The aim is to determine the biaxial strain in the (100) plane at which the mean nearest-neighbour distance of TaNbAsP (Imm2) reaches 2.5287 Å to within 0.0007 Å. The question is addressed through calculations with PBEsol in VASP 6.6.1. Runs were possible at -2.4, -1.6, -0.8 and 0 % only, and the discussion below is confined to these settings.

As a starting point, the calculation at -0.8 % gives 2.5328 Å. At -2.4 %, the calculation gives 2.5242 Å. This setting was selected because the preceding value was too high and because stretching a crystal usually moves its atoms apart. A linear estimate based on the last two runs places the target near -1.56 %. The closest setting that can be used is -1.6 %, and there the result is 2.5286 Å. This lies within the tolerance, and the search therefore ends after three runs.

All calculations discussed in this section are summarised below in chronological order.

```
strain (%)	mean nearest-neighbour distance (Å)
-0.8	2.5328
-2.4	2.5242
-1.6	2.5286
```